# Finding the biaxial strain in the (100) plane that gives Mn2P2O7 (C2/m) a target volume per atom

For Mn2P2O7 (C2/m), we look for the biaxial strain in the (100) plane that gives a volume per atom of 11.030 Å³ within 0.010 Å³, using LDA calculations in VASP. The setup permits runs at -1, -0.5, 0, +0.5 and +1 %. No intermediate or further settings enter the calculation.

The first run, at 0 %, gives 10.966 Å³. So far the value is too low. We know that stretching a crystal usually gives it more volume. The next run therefore uses +0.5 % and returns 11.031 Å³. That meets the tolerance, so no further run is needed.